# Pressure as a control on the elastic constant C13 of MoSi2 (I4/mmm)

The aim here is to find the pressure at which MoSi2 (I4/mmm) attains an elastic constant C13 of 126 GPa, to within 2 GPa. The elastic constant C13 is computed with PET-OMAD-S in UPET. No settings other than 0, 5, 10 and 15 GPa were considered in the runs.

The search opens with a run at 0 GPa, which gives 94 GPa. With the extreme setting already giving too low a value, the search can only proceed in one direction. The next run therefore uses 5 GPa, and the value it gives is 110 GPa. Fitting a straight line to the last two results gives an estimate of about 10.0 GPa. The nearest available choice is 10 GPa, where the calculation returns 126 GPa. This meets the target of 126 GPa within the tolerance, which concludes the search after three runs.